Candidates for a given longitudinal speed of sound among crystals that contain antimony

The question addressed is which of 11 crystals that contain antimony has a longitudinal speed of sound of 4.357 km/s, within 0.070 km/s. The longitudinal speed of sound is calculated one candidate at a time with PET-OMat-S in UPET.

Earlier calculations provide the volume per atom of every candidate, as shown below.

| candidate | volume per atom (Å³) |
|---|---|
| Nb6BiSb (Pm-3) | 19.2 |
| In4BiSb2P (Pmm2) | 34.7 |
| InPd2Sb (Pmn2_1) | 20.0 |
| GaInSbP (R3m) | 28.3 |
| AlGa4InSb6 (Cm) | 31.1 |
| Al2In2SbP3 (Amm2) | 25.6 |
| Al2InB3Sb3As3 (Cm) | 22.0 |
| In4AuSb5 (Cm) | 35.1 |
| In4Sb2AsP (P-42m) | 32.1 |
| Al5GaSb2As4 (Cm) | 25.6 |
| Al3GaSb3P (R3m) | 27.6 |

For crystals that contain antimony, it is known from earlier results that a larger volume per atom mostly goes with a lower longitudinal speed of sound. Candidates are chosen with this in mind. A first calculation was made for In4Sb2AsP, giving 3.710 km/s. To bring the result up, a candidate with a smaller volume per atom is needed. The next calculation is for Al3GaSb3P, with a volume per atom of 27.6 Å³, and gives 4.804 km/s. Drawing a straight line through the last two results gives a volume per atom of about 29.4 Å³ for the target. Among those left, GaInSbP (28.3 Å³) is nearest, and it yielded 4.232 km/s. The search has been concluded without a match. On the basis of the results obtained so far and the rule used to guide the search, the wanted crystal is expected to have a volume per atom between 27.6 Å³ and 28.3 Å³, but none of the untried candidates falls in that range. The closest result, 4.232 km/s, was obtained for GaInSbP.